Sought: one of 10 crystals of space group I-42m with a minimum direct gap of 3.30 eV, within 0.10 eV. Candidates are calculated one at a time with WC in SIESTA 5.4.2. Earlier calculations provide the formation energy listed below for each candidate.

```
candidate   formation energy (eV/atom)
ZrHf2TiO8                      -3.5260
Mg3BeO4                        -2.6529
Zn3BeO4                        -1.8443
SrCaZr2O6                      -3.4856
BaSrZr2O6                      -3.5206
SrZr2PbO6                      -3.0745
BeCd3O4                        -1.4364
Hf2TiSnO8                      -2.9731
Li2HgSiSe4                     -0.7723
NaAg2SbS4                      -0.3260
```

For crystals of space group I-42m, earlier results link a higher formation energy to a smaller minimum direct gap in most cases. The choice follows this rule. The first candidate is Zn3BeO4, with a minimum direct gap of 1.73 eV. The result lies below the target, so SrZr2PbO6 is tried next, as its formation energy is lower (-3.0745 eV/atom). It gives 3.35 eV. The result is within the tolerance. This crystal is the one sought, found after two runs.